Calculations with LDA in VASP 6.6.1 are used to determine the biaxial strain in the (001) plane at which Cs2Nb2I3Br3 (Amm2) attains a strain normal to the plane of 0.48 %, to within 0.10 %. The calculations, however, can be carried out only at the settings -1, -0.5, +0.5 and +1 %, and the answer must therefore be sought among these values.

A first calculation at +0.5 % yields -0.50 %. It is known that a crystal that is stretched in a plane usually gets thinner across it. With the current value too low, this fixes the side on which the search must continue, and the run with -0.5 % returned 0.53 %. The value is within the tolerance, so the search stops at this point. If one interpolates between the runs, the value of exactly 0.48 % corresponds to about -0.451 %.